### Finding the pressure that gives TaPtS4 (P2/m) a prescribed lattice parameter c

For TaPtS4 (P2/m), the lattice parameter c depends on the pressure. The aim is to find the setting that gives 5.9531 Å within a tolerance of 0.0020 Å, and PBE+D3(BJ) calculations in GPAW are used for this. Calculations can be carried out at the following settings only: 0, 0.5, 1 and 2 GPa.

The search is begun at 0 GPa, where 5.9774 Å is found. The next setting is fixed by the observation that pressure usually shortens the lattice parameters. As the present value is too high, the run is made at 0.5 GPa. It gives 5.9656 Å. If the last two points are joined by a straight line, the target is met at roughly 1.03 GPa. At 1 GPa, the nearest setting that can be used, the result is 5.9542 Å. This is within the tolerance, and the search is ended.